## Looking through crystals that contain platinum for the right density of states near the Fermi level

Among 10 crystals that contain platinum, I looked for one with a density of states near the Fermi level of 0.237 states/eV per atom, within 0.020 states/eV per atom, calculating one at a time with TPSS in Quantum ESPRESSO. All structures had been relaxed beforehand with PBEsol. Here are the known values of the mean atomic mass for all the candidates.

| candidate | mean atomic mass (u) |
|---|---|
| PtS (NiAs type) | 113.57 |
| Fe5Ni2Pt3 (P4/mmm) | 98.19 |
| CoNiCuPt (Pmmm) | 94.06 |
| FeCoNiPt (Pmmm) | 92.14 |
| Cu4AgPt (Pm) | 92.86 |
| FePt (P4/mmm) | 125.46 |
| Ni2Pt (P-3m1) | 104.16 |
| Co2NiPtSi4 (Pm) | 60.50 |
| Ni2PtIrSi4 (Pm) | 77.13 |
| Fe3PtB2 (Fmm2) | 64.04 |

Earlier results for crystals that contain platinum show that those with a higher mean atomic mass mostly have a higher density of states near the Fermi level as well, so I used that to guide the choice. I started with FeCoNiPt, which gave 0.565 states/eV per atom. That is too high, so the next candidate needed a lower mean atomic mass: Ni2PtIrSi4, with 77.13 u. It gave 0.236 states/eV per atom. That matches the target of 0.237 states/eV per atom, so the search among the crystals ended here after two runs.